A crystal with a work function of 4.000 eV, within 0.020 eV, is sought among 8 films with (10-10) faces that contain tin. One candidate at a time is calculated with PBEsol in Quantum ESPRESSO.

The mean nearest-neighbour distance of each candidate is known from earlier calculations. The values are listed below.

| candidate | crystal structure | film | mean nearest-neighbour distance (Å) |
|---|---|---|---|
| CuAuSn2(10-10) | P-3m1 | 14.7 Å | 2.640 |
| CdNiSn2(10-10) | P-3m1 | 3.7 Å | 2.587 |
| Sn3N4(10-10) | P6_3/m | 7.6 Å | 2.015 |
| KSnAs(10-10) | P6_3mc | 14.2 Å | 2.874 |
| Sn3Se2S(10-10) | P-3m1 | 3.6 Å | 2.646 |
| CoCuSn2(10-10) | P-3m1 | 3.4 Å | 2.496 |
| Ni6Cu2AuSn3(10-10) | P-3m1 | 3.6 Å | 2.417 |
| CoCu3Sn4(10-10) | P-3m1 | 3.5 Å | 2.511 |

Among films with (10-10) faces that contain tin, a larger mean nearest-neighbour distance mostly goes with a smaller work function. This is known from earlier results. We use it to choose the next candidate. The first candidate is Ni6Cu2AuSn3(10-10), with a work function of 4.482 eV. The value lies above the target. The next choice is CdNiSn2(10-10), with a larger mean nearest-neighbour distance of 2.587 Å. It gives 4.365 eV. This result is too high, so the next candidate should have a larger mean nearest-neighbour distance. It is Sn3Se2S(10-10), with a mean nearest-neighbour distance of 2.646 Å, and gives 4.364 eV. Too high a result calls for a larger mean nearest-neighbour distance. The candidate KSnAs(10-10), at 2.874 Å, gives 3.478 eV. The search ended without a match after four runs. Based on the results so far and the search rule, the sought crystal should have a mean nearest-neighbour distance between 2.646 Å and 2.874 Å. None of the untried candidates falls in this range. The closest result was that of Sn3Se2S(10-10), with 4.364 eV.